The target is a minimum direct gap of 1.66 eV for WSeS (single layer), within 0.02 eV, and the setting to find is the biaxial strain in its plane. The runs used PBEsol in GPAW. We can only run the calculations at -1.6, -0.8, 0, +0.8 and +1.6 %.

Run one, at 0 %: 1.83 eV. This is above the target, and the direction is not yet known. A second run at -0.8 % gives 1.95 eV.

A straight line through the last two runs reaches the target at about +1.13 %. The nearest available setting is +0.8 %, which gives 1.72 eV. Right direction, too short a step. Going further, to +1.6 %, gives 1.62 eV. Between the neighbouring settings +0.8 % and +1.6 %, the result crosses 1.66 eV, but neither one is within the tolerance. So no available setting meets the target. The closest result is 1.62 eV, from +1.6 %. Linear interpolation puts 1.66 eV at about +1.28 %.